## Tuning the mean nearest-neighbour distance of Al2Ga3InN6 (Cm) by biaxial strain in the (001) plane

This section determines, by calculation with PET-OMat-S+D3(BJ) in UPET 0.3.1, the biaxial strain in the (001) plane that gives Al2Ga3InN6 (Cm) a mean nearest-neighbour distance of 1.914 Å to within 0.001 Å. At settings other than -2, -1, 0, +1 and +2 %, no runs could be done.

The calculation at 0 % serves as a starting point and gives 1.927 Å. The current result is too high, and stretching a crystal usually moves its atoms apart. This fixes the side on which the next setting is chosen. At -1 % the calculation gives 1.921 Å. A straight line fitted through the two latest points meets the target near -2.2 %. The closest setting available, -2 %, yields 1.914 Å. Since this value satisfies the tolerance, the search terminates after three runs.

All runs of this section are collected in the following table in chronological order.

```json
[
  {"strain (%)": 0, "mean nearest-neighbour distance (Å)": 1.927},
  {"strain (%)": -1, "mean nearest-neighbour distance (Å)": 1.921},
  {"strain (%)": -2, "mean nearest-neighbour distance (Å)": 1.914}
]
```